So here's the problem: of 12 crystals that contain indium, which one has a Fermi velocity of 4.022 ×10⁵ m/s, to within 0.300 ×10⁵ m/s? We'll compute the Fermi velocity one candidate at a time, with LDA in GPAW. One thing to keep in mind: the structures were relaxed beforehand with a different method, PBE. Here's the mean atomic mass of each candidate, known before we start.

```
candidate,structure,mean atomic mass (u)
ZnInNiSn,P3m1,89
TiAlInCu,P4mm,63
In2Au,antifluorite,142
AlIn3,P-6m2,93
InAuSeS,R3m,106
InAu,P4/mmm,156
InP,NiAs type,73
GaInSbN,Pmm2,80
AlInTe2,R-3m,99
MnAlInCu,P4mm,65
GaInAsN,P3m1,68
AlInSbN,P3m1,69
```

We can lean on what is known for crystals that contain indium. There, those with a higher mean atomic mass have mostly shown a higher Fermi velocity, and this guides the choice.

We start with ZnInNiSn, and its Fermi velocity comes out at 7.780 ×10⁵ m/s. The result is above the target, so we pick a crystal with a lower mean atomic mass, namely MnAlInCu at 65 u, and get 3.984 ×10⁵ m/s. That meets the target of 4.022 ×10⁵ m/s within the tolerance, so this crystal is the answer. The search took two runs.